The target is a band gap of 1.25 eV, within 0.07 eV. There are 14 crystals that contain phosphorus to choose from. Each is calculated in turn with G0W0@PBE in VASP. All structures come from an earlier relaxation with PBE.

For each candidate, the known mean atomic mass is shown in the table.

```
candidate            mean atomic mass (u)
AlInAsP (R3m)                          62
AlPO4 (I-4)                            20
Ti2AlPt2P (R3m)                        91
NaLaPI (P4/mmm)                        80
Al3BP4 (P-43m)                         27
BaCa2AsP (P4mm)                        65
AlB3P4 (P-43m)                         23
InP (R-3m)                             73
Al2Ga4Sb3P3 (P-4m2)                    66
ScAlP2 (P3m1)                          33
Ga3AsP2 (Imm2)                         58
Al4Sb2AsP (Pm)                         57
Al4As3P (R3m)                          45
Al3GaAs2P2 (Pmm2)                      45
```

Among crystals that contain phosphorus, a higher mean atomic mass mostly goes with a smaller band gap. This follows from earlier results and guides the search.

First, Al2Ga4Sb3P3 is calculated. The result is 0.85 eV. This is too low, so the next candidate has a lower mean atomic mass: AlInAsP, with 62 u. It gives 1.30 eV. This crystal is the one we looked for. The search ends here.